Calculations with PBE in VASP were used to determine the pressure at which the lattice parameter a of In5Sb3As2 (R3m) reaches 4.567 Å, within 0.004 Å. No settings other than 0, 0.5, 1 and 2 GPa were considered in the calculations.

First, a run at 0 GPa is performed, giving 4.574 Å.

The next run used 0.5 GPa, which gave 4.555 Å. This setting was chosen on the side indicated by physics, since pressure usually shortens the lattice parameters and the preceding value was too high.

The closest result, 4.574 Å, was obtained with 0 GPa, but it lies outside the tolerance, as does the result for the other neighbouring setting. Of the two settings, 0 GPa and 0.5 GPa, neither reaches 4.567 Å, which lies between their results. Linear interpolation gives about 0.18 GPa.